## Screening crystals that contain tin for a given mean nearest-neighbour distance

This section searches 8 crystals that contain tin for a mean nearest-neighbour distance of 1.853 Å within 0.010 Å, calculating one candidate after another with rigid-ion Morse in LAMMPS 22 Jul 2025. Values of mean atomic mass, already known for all candidates, are as follows.

| candidate | structure | mean atomic mass (u) |
|---|---|---|
| BaSrZrSnO6 | F-43m | 53 |
| ZnSnO3 | I4/mcm | 46 |
| SiGe2SnO8 | Pmmn | 35 |
| Zr2TiSnO8 | I-4m2 | 40 |
| BaCaSn2O6 | P4/mmm | 51 |
| SnO2 | P6_422 | 50 |
| GeSn3O8 | P2/m | 46 |
| Mg2TiSn3O10 | Cm | 38 |

Earlier results for crystals that contain tin show that those with a higher mean atomic mass mostly have a larger mean nearest-neighbour distance. This guides the choice of the next candidate.

The first candidate is BaCaSn2O6, with a mean nearest-neighbour distance of 2.191 Å.

Since the value lies above the target, SiGe2SnO8 is chosen for its lower mean atomic mass of 35 u. It yields 1.855 Å.

This is the crystal sought. The search is complete after two runs.